A target Debye temperature among crystals of three elements

Out of 14 crystals of three elements, we want the one with a Debye temperature of 205.50 K, within 20.00 K. Candidates are calculated in turn with PET-OMat-S, using UPET.

Here is the mean nearest-neighbour distance of each candidate, as found in earlier calculations.

```
candidate,structure,mean nearest-neighbour distance (Å)
AlCu2Mo,P4/mmm,2.57
Ge4SnPb,P3m1,2.61
InCuAu2,I4/mmm,2.88
VWC2,Pmm2,2.15
CrCuTe2,P4/mmm,2.80
CuPTe2,R-3m,2.79
Nb3V2N5,C2/m,2.12
NaGaSe2,I-42d,2.56
Ta2Nb3N5,C2,2.23
Fe5SnB2,I4/mcm,2.13
W3SiC4,P-43m,1.94
MnCo6O8,Fm-3m,2.05
W3Mo2Si10,C2/m,2.61
Hg2TeSe,P3m1,2.76
```

Among crystals of three elements, a larger mean nearest-neighbour distance has mostly gone with a lower Debye temperature in earlier results. That guides which candidate we try.

The first calculation, for Hg2TeSe, gives a Debye temperature of 136.97 K.

Too low. We move to a smaller mean nearest-neighbour distance and take Ge4SnPb, with 2.61 Å, which gives 221.00 K.

So this crystal is the one we were looking for.